Which of 15 crystals of space group P1 has a mean nearest-neighbour distance of 2.497 Å, within 0.030 Å? We calculate the mean nearest-neighbour distance for one candidate at a time, with r2SCAN in VASP. The known values of the mean atomic mass are these:

| candidate | mean atomic mass (u) |
|---|---|
| MgZn3Si2Ge2O12 | 30.7 |
| La9Pd4Pt2 | 137.7 |
| Na3AgGe2S6 | 42.9 |
| MgZnSiGeN4 | 30.8 |
| HfTi3Se8 | 79.5 |
| Cu3AgGe2S6 | 53.0 |
| AlIn3As2P2 | 72.9 |
| Zn3CdHg2S6 | 75.2 |
| TaNbMo2As8 | 88.8 |
| AlCuS2 | 38.7 |
| Zr3Si6Ge3N16 | 31.6 |
| Mg4Ga2Ag2Se3S5 | 53.1 |
| Al5Ga3As8 | 59.0 |
| Cd4SiGe3As4P4 | 69.9 |
| MgZnCd2Se4 | 78.8 |

The mean atomic mass helps us here. In earlier results for crystals of space group P1, crystals with a higher mean atomic mass mostly also had a larger mean nearest-neighbour distance.

The first candidate is MgZnSiGeN4. Its mean nearest-neighbour distance comes out as 1.844 Å.

This is too low. So we pick a crystal with a higher mean atomic mass: TaNbMo2As8, with 88.8 u. It gives 2.587 Å.

A linear estimate through the two most recent results gives a mean atomic mass of about 81.8 u. Of the candidates still available, HfTi3Se8 lies nearest at 79.5 u, and its result is 2.536 Å.

The straight line through the last two results reaches the target at a mean atomic mass of about 72.4 u, and AlIn3As2P2 (72.9 u) is closest among those left. It gives 2.476 Å.

This crystal meets the target of 2.497 Å. The search ends after four runs.